A formation energy of −2.4919 eV/atom, to within 0.1000 eV/atom, is sought among 11 crystals of space group P4/mmm. One candidate at a time is calculated with PBEsol in Quantum ESPRESSO. Earlier calculations have given the mean nearest-neighbour distance for every candidate. These values are collected below.

| candidate | mean nearest-neighbour distance (Å) |
|---|---|
| Ti2CuAg | 2.6795 |
| Sr2VCrO6 | 2.0465 |
| BaHfTi2O6 | 2.0631 |
| CoMoSi4 | 2.3859 |
| Ta5Mo3 | 2.7491 |
| ZrMoSiGe | 2.6686 |
| MnFePd6 | 2.7022 |
| Sr2TiPbO6 | 2.1376 |
| Ca3Ti2SnO9 | 2.0852 |
| La2ZrCoO6 | 2.0829 |
| ZrHfN2 | 2.2608 |

In earlier results for crystals of space group P4/mmm, the mean nearest-neighbour distance and the formation energy mostly rise together: a larger mean nearest-neighbour distance is accompanied by a higher formation energy. The choice of candidates follows this trend. Starting with Sr2VCrO6, the result is −2.7101 eV/atom. The value falls short of the target. Next, Ca3Ti2SnO9 is chosen for its larger mean nearest-neighbour distance (2.0852 Å), and −2.8465 eV/atom is obtained. With Ca3Ti2SnO9, the distance to the target increases, so the mean nearest-neighbour distance cannot be the only relevant quantity. The search is carried on. As the value lies below the target, Sr2TiPbO6 is selected, having a larger mean nearest-neighbour distance of 2.1376 Å. It gives −2.4386 eV/atom. The crystal looked for is thus identified, its result matching the target of −2.4919 eV/atom.